The question here is which of 13 crystals of space group P-4m2 has a maximum zone-centre phonon frequency without LO shift of 279.50 cm⁻¹, within 20.00 cm⁻¹. The maximum zone-centre phonon frequency without LO shift is calculated with PBEsol in Quantum ESPRESSO, for one candidate at a time. Earlier calculations provide the volume per atom for every candidate, as collected below.

```
candidate   volume per atom (Å³)
AlSb3P4                     25.2
TiAlN2                      11.3
MgZnTe2                     30.5
ZnCd2HgS4                   23.4
Si7Sn                       21.6
HgCdTe2                     34.6
ZnCd2HgTe4                  32.8
ZnCd2HgSe4                  26.8
Al4Sb3As                    27.5
KNaZrN2                     19.3
FeCoN2                       9.2
Hg2TeS                      29.9
Li2NbSe2                    20.5
```

Earlier results for crystals of space group P-4m2 show that those with a larger volume per atom mostly have a lower maximum zone-centre phonon frequency without LO shift. This guides the choice among the candidates.

The search starts with ZnCd2HgSe4, and the result is 202.80 cm⁻¹. This is too low, so a crystal with a smaller volume per atom comes next: ZnCd2HgS4, whose volume per atom is 23.4 Å³. It gives 297.84 cm⁻¹. This is the crystal that was sought, and the search ends here.